This search covers 10 crystals of three elements. The goal is a bulk modulus of 42 GPa within 3 GPa, and candidates are calculated one after another using PET-MAD-S 1.6 in UPET.

For each candidate we already have the volume per atom from previous calculations, as listed here:

```
candidate,structure,volume per atom (Å³)
Zr5HfN4,Pm,14.669
RbYS2,R-3m,27.438
Hg2SeS,Cm,27.942
MgGeO3,R-3c,10.872
ZnHg2N2,I4/mmm,15.220
SrCaMg4,P6_3mc,30.354
Zn4TeS3,P3m1,21.711
Cd2AsI,R-3m,26.925
Y3CdN,Pm-3m,22.216
ZrGa2Cu,P4/nmm,16.663
```

Earlier results for crystals of three elements show that those with a larger volume per atom mostly have a lower bulk modulus. We use this to guide the choice of the next candidate.

1. We start with ZrGa2Cu. It gives 101 GPa.
2. Since the value is too high, the next choice is RbYS2, whose volume per atom of 27.438 Å³ is larger. It yields 43 GPa.

This crystal meets the target of 42 GPa within the tolerance, so it is the one we were looking for, found after two runs.